For TiSe2 (CdI2 type), which biaxial strain in the (0001) plane brings the Fermi velocity to 4.108 ×10⁵ m/s, give or take 0.030 ×10⁵ m/s? We find out by running PBEsol in GPAW. Before these calculations, the crystal structures were relaxed with a different method, rev-vdW-DF2. Only the settings -1.6, -0.8, 0, +0.8 and +1.6 % can actually be computed here.

At 0 %, the first result is 3.948 ×10⁵ m/s. Too low so far. A second run at -1.6 %, to learn the direction, gives 4.219 ×10⁵ m/s.

A linear estimate from the last two points puts the target near -0.94 %, so we run at -0.8 %, the closest setting, and get 4.093 ×10⁵ m/s. That is within the tolerance, so the search ends here after three runs.